# Finding the biaxial strain in the (0001) plane that gives SiGe3 (P3m1) a chosen mean nearest-neighbour distance

The task is to find the biaxial strain in the (0001) plane that brings the mean nearest-neighbour distance of SiGe3 (P3m1) to 2.4538 Å, within 0.0020 Å. Each run is a MACE-MPA-0 calculation in MACE. Runs are available only at -1.2, 0, +1.2 and +2.4 %.

At 0 %, the first run yields 2.4426 Å.

So far the value is too low. We know that stretching a crystal usually moves its atoms apart. The search therefore moves to +2.4 %. The result is 2.4621 Å.

By a linear estimate, the target lies at about +1.4 %. The nearest setting available is +1.2 %, which yields 2.4542 Å.

The result is close enough to 2.4538 Å. The search is complete after three runs.